The question was at which share of Ca replaced by Ag the lattice parameter a of Ca (fcc) comes to 4.12 Å, within 0.07 Å. I answered it by calculations with r2SCAN in VASP. Only the settings 0, 25, 75 and 100 % can be run, and no values in between.

I began at 0 %, which gave 5.57 Å. With the extreme setting of the first run giving too high a result, every remaining candidate lay on a single side of it. Of these, 75 % was tried next, and the calculation returned 4.35 Å.

A linear estimate based on the last two runs gives about 89 %, so I took the nearest available setting, 100 %. It gave 4.11 Å. With this result the target is met within the tolerance, after three runs.